# Which of the crystals that contain arsenic has the minimum direct gap I am after

Question for this entry: which of the 11 crystals that contain arsenic reaches a minimum direct gap of 2.247 eV (within 0.070 eV)? Each candidate gets its own LAK calculation in VASP.

Listing the volume per atom of each candidate, taken from calculations done before:

| candidate | volume per atom (Å³) |
|---|---|
| Al3InSbAs3 (Ima2) | 26.75 |
| AlAs (wurtzite) | 23.56 |
| Al6AsN5 (P31m) | 12.02 |
| In5As4P (I-4m2) | 29.26 |
| K2Ca2SbAs (P4mm) | 36.45 |
| Al3GaAs2P2 (Pm) | 22.18 |
| Al2GaAs3 (P3m1) | 23.65 |
| AlIn3As4 (Pm) | 28.18 |
| BaZnAsF (P4/nmm) | 22.20 |
| In2AsP (R3m) | 28.30 |
| Ga3As2P (I-4m2) | 22.90 |

Earlier results for crystals that contain arsenic show that those with a larger volume per atom mostly have a smaller minimum direct gap. I use this to choose the next candidate.

The first candidate is K2Ca2SbAs, and its minimum direct gap comes out as 2.058 eV. Below target. Next candidate: In5As4P, volume per atom 29.26 Å³, which is smaller. It gives 0.436 eV. I expected In5As4P to come closer, but it moved away. The volume per atom does not tell the whole story. To bring the value up I chose BaZnAsF, whose volume per atom of 22.20 Å³ is smaller. Its result is 0.797 eV. The result is below the target, so I picked Al6AsN5, with a smaller volume per atom of 12.02 Å³. Result: 3.792 eV. Above target. Next candidate: Al3GaAs2P2, volume per atom 22.18 Å³, which is larger. It gives 2.204 eV. That matches 2.247 eV within tolerance, so I have my crystal.